**The electron affinity of films with (10-10) faces and the choice of one crystal to match a target**

Out of 14 films with (10-10) faces, the aim was to find one with an electron affinity of 4.82 eV, allowing 0.08 eV. Candidates were calculated one after another with LDA in CP2K. The calculations started from structures that had been relaxed with PBEsol. Each candidate's band gap had been calculated earlier. The values were as follows.

```
candidate,crystal structure,film,band gap (eV)
AlAs(10-10),wurtzite,10.4 Å,1.544
In6PN5(10-10),P31m,5.5 Å,0.701
ScGaN2(10-10),R-3m,5.4 Å,0.940
ZnS(10-10),P6_3mc,7.7 Å,0.839
Ga2InN3(10-10),–,"8 Å, In at the surface",0.308
GaN(10-10),–,"8 Å, Ga at the surface",1.637
ScAl2InO6(10-10),P-3m1,11.2 Å,1.808
AlN(10-10),wurtzite,5.4 Å,2.664
GaSb(10-10),wurtzite,7.5 Å,0.472
SiC(10-10),P6_3mc,"8.0 Å, H-capped",2.795
InAs(10-10),wurtzite,3.7 Å,1.345
GaAs(10-10),wurtzite,13.9 Å,0.704
AlInCu2O4(10-10),P-3m1,10.6 Å,0.374
AlInO3(10-10),P6_3/mmc,5.6 Å,1.426
```

For films with (10-10) faces, earlier results indicated that a larger band gap mostly went with a smaller electron affinity. We used this to choose among the candidates. Starting with SiC(10-10), we found an electron affinity of 2.19 eV. Since the value was below the target, the search moved to a smaller band gap with Ga2InN3(10-10), at 0.308 eV, which gave 4.83 eV. This crystal met the target within the tolerance, and the search ended after two runs.